One candidate at a time, the band gap is calculated with PW91 in GPAW until one of 10 crystals that contain hafnium gives 0.991 eV within 0.200 eV. Geometries come from an earlier relaxation with PBE.

The table gives the known mean atomic mass of each candidate.

```
candidate    structure  mean atomic mass (u)
HfAg2WS6            R3                    77
SrLiLaHf3O9       P3m1                    61
HfTiCoSi2        I-4m2                    68
SrHfCO             R3m                    74
Hf3SiO8           C2/m                    58
HfO2            P2_1/c                    70
Hf2SiGeO8          I-4                    49
ZrHfTi2S8           P1                    52
Hf2In2O7          C2/m                    64
HfMoSe4          P-4m2                    98
```

Earlier results for crystals that contain hafnium show that a higher mean atomic mass mostly goes with a smaller band gap. This guides the choice of the next candidate.

First run on Hf3SiO8: 2.746 eV. The result is too high. The next candidate is SrHfCO, with a higher mean atomic mass of 74 u. It gives 1.025 eV. That matches the target within tolerance. The search ends with this crystal.